We sought the crystal among 11 crystals of space group P4/nmm that contain carbon whose density is 13.453 g/cm³, within 0.300 g/cm³. The density was calculated for one candidate at a time with PBE in VASP.

The candidates and their known mean atomic mass are listed below.

```
candidate,mean atomic mass (u)
ScPdC2,44
ScHgC2,67
LiScC2,19
TiNbC2,41
ScAgC2,44
ScAuC2,66
Nb2CN,53
Ta2CN,97
CdPtC2,83
HfTaC2,96
Hf2CN,96
```

Earlier results for crystals of space group P4/nmm that contain carbon show that those with a higher mean atomic mass mostly have a higher density. This trend guides the choice of candidates.

ScPdC2 was calculated first and gave a density of 5.960 g/cm³.

To raise the result, the next candidate needed a higher mean atomic mass. HfTaC2, with 96 u, gave 13.458 g/cm³.

It is therefore the crystal that was looked for. The search required two runs.